This section describes a search for the biaxial strain in the (001) plane that brings the mean nearest-neighbour distance of InBSb2 (P-4m2) to 2.516 Å, within 0.002 Å. All runs use PBE in the unnamed plane-wave code. The set of admissible settings is restricted to -2, -1, 0, +1 and +2 %.

The search begins at 0 %, where the result is 2.498 Å. The present value is too low. As stretching a crystal usually moves its atoms apart, the appropriate next setting is +1 %. The calculation at this setting gives 2.509 Å. From the last two points, a linear estimate puts the target at roughly +1.6 %. Using +2 %, the nearest available setting, the calculation gives 2.520 Å. For the neighbouring settings +1 % and +2 %, the calculated values enclose the target of 2.516 Å. Neither is within the tolerance, so the search closes without a result. The closest value, 2.520 Å, belongs to +2 %, and a linear estimate places the target near +1.6 %.